To find the biaxial strain in the (001) plane at which the strain normal to the plane of Si7Ge5 (Cm) is -0.76 %, within 0.07 %, I ran a series of calculations with PBEsol in GPAW. I should add that I can only run the calculations at -1, -0.5, +0.5 and +1 % and at nothing in between.

At -1 %, the first calculation came out at 0.70 %.

Since the value was too high and a crystal that is stretched in a plane usually gets thinner across it, the sensible next step was +0.5 %. It gave -0.40 %.

Drawing a straight line through the last two results puts the target at roughly +0.99 %. The closest setting I could use was +1 %, and there the result was -0.76 %.

Since this lies within the tolerance, the search was complete after three runs.

Here are all the runs I just described, in the order I made them:

```
strain (%),normal strain (%)
-1,0.70
0.5,-0.40
1,-0.76
```